Screening crystals of space group C2/m by minimum direct gap

Aim: among 11 crystals of space group C2/m, find one with a minimum direct gap of 2.640 eV, within 0.080 eV. Candidates are calculated one by one with LDA in SIESTA 5.4.2. The structures had been relaxed beforehand with PBEsol. Below are the candidates and their already known mean atomic mass.

```
candidate   mean atomic mass (u)
ZnSnO3                     46.42
NaLiS2                     23.51
Al2Ga2SiO8                 26.88
Rb2GeSe3                   80.08
ZnSiO3                     28.29
YScO3                      36.37
In2Si2O7                   36.16
Sc4InN5                    36.47
CsNa3O2                    38.98
GaInO3                     46.51
Zr3Ti2O10                  35.29
```

Earlier results for crystals of space group C2/m show that those with a higher mean atomic mass mostly have a smaller minimum direct gap. This guides the choice here, though the rule is drawn from crystals of space group C2/m only. The first candidate is Rb2GeSe3, with a minimum direct gap of 1.438 eV. That is too low, so next comes a crystal with a lower mean atomic mass: GaInO3, at 46.51 u. It gives 1.533 eV. Since the value is too low, Al2Ga2SiO8 is chosen for its lower mean atomic mass of 26.88 u. Its result is 3.365 eV. On a linear estimate the target needs a mean atomic mass of about 34.65 u. Among the remaining candidates, Zr3Ti2O10 is closest at 35.29 u. Its result is 2.470 eV. Below the target, so the search moves to a lower mean atomic mass. ZnSiO3, with 28.29 u, gives 2.621 eV. This is the crystal in question, and the search ends.